The question is which of 9 crystals of space group C2/m has an effective hole mass of 0.47 mₑ, within 0.07 mₑ. The effective hole mass is calculated with mBJ in VASP 6.6.1, one candidate at a time. All structures were first relaxed with PBEsol, and the properties were then calculated on those geometries. Earlier calculations have already provided the minimum direct gap of every candidate, summarised in the table that follows.

| candidate | minimum direct gap (eV) |
|---|---|
| LiAu7O4 | 0.824 |
| Ge3SnO8 | 3.125 |
| Li2InBiS4 | 2.638 |
| ZrGe3O8 | 3.715 |
| Ti3SiO8 | 2.591 |
| Y6ScAlN8 | 1.410 |
| HfGe3O8 | 3.810 |
| TiGe3O8 | 3.342 |
| Zr3SiO8 | 3.719 |

The choice is guided by earlier results for crystals of space group C2/m, in which the minimum direct gap and the effective hole mass mostly rise together.

1. The calculation for Ti3SiO8, the first candidate, yields an effective hole mass of 2.31 mₑ.
2. Since the result lies above the target, the next candidate should have a smaller minimum direct gap. The crystal LiAu7O4, with 0.824 eV, gives 0.37 mₑ.
3. Since the result lies below the target, the next candidate should have a larger minimum direct gap. The crystal Y6ScAlN8, with 1.410 eV, gives 0.47 mₑ.

This result lies within the tolerance, and the crystal is the one sought.